## Which of the crystals that contain zirconium has the wanted band gap?

We look for a band gap of 3.2 eV, to within 0.2 eV, among 8 crystals that contain zirconium, calculating the candidates one by one with RPBE in GPAW 26.7.0. The calculations start from structures that had already been relaxed with PBEsol.

The mean atomic mass of each candidate is already known and is listed below.

```
candidate   structure  mean atomic mass (u)
ZrHf3Se8        P-42m                 104.9
Zr2SnPbO6      P4/mmm                  60.4
KCaZrNbO6       F-43m                  35.9
BaSrZrSnO6      F-43m                  53.1
ZrHfN2         P4/mmm                  74.4
BaZr2SnO6      P4/mmm                  53.4
ZrHfSi2O8       I-4m2                  37.8
LiScZr2O6       I-42m                  33.0
```

Earlier results for crystals that contain zirconium show that those with a higher mean atomic mass mostly have a smaller band gap, and we use this to guide the choice. ZrHfN2 goes first, with a band gap of 0.0 eV. Since this falls short, the next candidate should have a lower mean atomic mass. We take LiScZr2O6, with 33.0 u, and get 3.2 eV. This is the crystal we were looking for, and the search ends here.